Which of 12 crystals of space group P2_1 has a mean nearest-neighbour distance of 2.484 Å within 0.030 Å? Candidates are calculated one after the other with PBEsol in VASP 6.6.1.

Known values of the mean atomic mass for all candidates are given in the following table.

```
candidate   mean atomic mass (u)
VCrSi2                        40
Ru2SiC                        61
Co2SiGe                       55
SiC                           20
LaNbO4                        49
ScNbO4                        34
YNbO4                         41
Pd2Bi2TeSe                   140
HfVO4                         49
AlNO4                         17
CrFeSi2                       41
Pd2Sb2PCl                     87
```

For crystals of space group P2_1, earlier results indicate that a higher mean atomic mass mostly goes with a larger mean nearest-neighbour distance. The next candidate is chosen on this basis.

Starting with VCrSi2, the result is 2.330 Å. Since the value is below the target, Co2SiGe is chosen next for its higher mean atomic mass of 55 u. It yields 2.321 Å. Co2SiGe moved the result away from the target. The mean atomic mass is evidently an incomplete guide, and the search continues. Since the value is below the target, Ru2SiC is chosen next for its higher mean atomic mass of 61 u. It yields 2.092 Å. Contrary to expectation, Ru2SiC lies further from the target. Factors other than the mean atomic mass evidently matter, and the search goes on. Since the value is below the target, Pd2Sb2PCl is chosen next for its higher mean atomic mass of 87 u. It yields 2.492 Å. This is the required crystal. The search is complete after four runs.